Out of 10 crystals of space group P312, I wanted one whose maximum zone-centre phonon frequency without LO shift came to 570.3 cm⁻¹ within 2.0 cm⁻¹. I ran PET-OMat-S calculations in UPET, one candidate after another. Earlier calculations had given the bulk modulus for every candidate, listed below.

| candidate | bulk modulus (GPa) |
|---|---|
| Al10NiW | 110.70 |
| TaCrAl10 | 99.18 |
| TaAl10Re | 119.50 |
| TaNbAl10 | 106.53 |
| TaAl10Fe | 111.02 |
| NbAl10Mo | 110.47 |
| TiNbAl10 | 97.46 |
| TiMoN2 | 298.55 |
| TiAl10W | 106.05 |
| TaMnAl10 | 106.32 |

Earlier results for crystals of space group P312 showed that those with a higher bulk modulus mostly had a higher maximum zone-centre phonon frequency without LO shift, so I used that to guide the choice.

The search began with TaAl10Re, for which I got 381.7 cm⁻¹. Too low, so I moved to a higher bulk modulus and tried TiMoN2, whose bulk modulus is 298.55 GPa. The result was 571.5 cm⁻¹. The result was within the tolerance, so the search among the crystals ended here after two runs.